# Matching a wanted band gap within crystals that contain hafnium

Among 11 crystals that contain hafnium, the workflow searches for one with a band gap of 1.79 eV within 0.20 eV. The band gap is obtained from PBEsol calculations in CP2K, one candidate at a time.

For each candidate, the formation energy is already known from previous calculations and is listed below.

| candidate | structure | formation energy (eV/atom) |
|---|---|---|
| Hf3Rh3SiGe2 | P-6 | −0.92 |
| ZrHfGeSe6 | P3m1 | −0.70 |
| Ba2SrHf3O9 | P4/mmm | −3.52 |
| Zr3HfO8 | P-4m2 | −3.56 |
| HfSiO4 | Pmmm | −2.95 |
| ZrHfO4 | Cmmm | −3.56 |
| Ca2ZrHfO6 | I4/m | −3.41 |
| Mg2ZrHfO6 | I4/m | −2.91 |
| Lu4HfSe4O4 | C2/m | −2.72 |
| HfTa2SiC4 | P3m1 | −0.06 |
| HfVSe4 | Pc | −0.81 |

Among crystals that contain hafnium, a higher formation energy has mostly gone with a smaller band gap in earlier results. This trend guides the choice of candidates.

The first calculation is for ZrHfO4. Its band gap comes out as 3.56 eV.

The last result exceeds the target, so Lu4HfSe4O4 is calculated next, with a higher formation energy of −2.72 eV/atom. It gives 0.85 eV.

From the last two points, a straight line predicts a formation energy of roughly −3.01 eV/atom. The nearest remaining crystal is HfSiO4, with −2.95 eV/atom. It yields 1.83 eV.

With this result inside the tolerance, the crystal is identified, and the workflow stops after three runs.